Which of the crystals that contain hafnium has the mean nearest-neighbour distance we want

The goal is to find, among 16 crystals that contain hafnium, one with a mean nearest-neighbour distance of 2.06 Å to within 0.04 Å. We compute the mean nearest-neighbour distance candidate by candidate, using revPBE in SIESTA 5.4.2. Each candidate comes with a known mean atomic mass:

| candidate | structure | mean atomic mass (u) |
|---|---|---|
| ZrHfPb2O6 | P4/mmm | 78 |
| HfPbO3 | cubic perovskite | 87 |
| HfNbN2 | P-6m2 | 75 |
| HfTiO4 | I-4m2 | 48 |
| SrHfP2 | R-3m | 82 |
| HfGeO4 | I4_1/a | 53 |
| HfTiO4 | P-4m2 | 48 |
| HfNiSi2 | P4/mmm | 73 |
| HfSnO4 | I4_1/a | 60 |
| ZrHfPb2O6 | Fm-3m | 78 |
| HfTiO4 | I4_1/a | 48 |
| Zr3HfO8 | R-3m | 48 |
| HfTaC2 | R-3m | 96 |
| Hf2Au | I4/mmm | 185 |
| HfWO4 | Cmmm | 71 |
| HfWO5 | I4mm | 63 |

So for crystals that contain hafnium, earlier results say the mean atomic mass and the mean nearest-neighbour distance mostly rise together. A higher mean atomic mass tends to mean a larger mean nearest-neighbour distance, and we pick on that basis.

Our first calculation is for HfTiO4 (I-4m2), which comes to 2.01 Å. This undershoots. The search turns to HfGeO4, whose mean atomic mass is higher at 53 u. The result is 1.88 Å. Here the rule of thumb fails, since HfGeO4 ends up further from the target, so something besides the mean atomic mass plays a part. Since the result is too low, HfWO4 is chosen for its higher mean atomic mass (71 u). It gives 2.05 Å. Here we have it: this crystal is the one we wanted.